It is to be determined at which strain along [111] under uniaxial stress the electron mean free path at 300 K of Cu (fcc) reaches 40.03 nm, within 0.08 nm. This is answered by calculations with PBEsol in the unnamed code. Runs are possible at the following settings only: 0, +1, +2 and +3 %.

The initial setting is 0 %, for which the calculation gives 40.45 nm. The first run was made at the extreme setting of the range, and the value obtained there was too high. Only settings on one side remain, so +2 % is run next. It gives 39.45 nm. A linear estimate places the target at about +0.8 %. Since +1 % is the nearest setting available, the next run is made there, with a result of 40.01 nm. With this result inside the tolerance, the search is complete after three runs.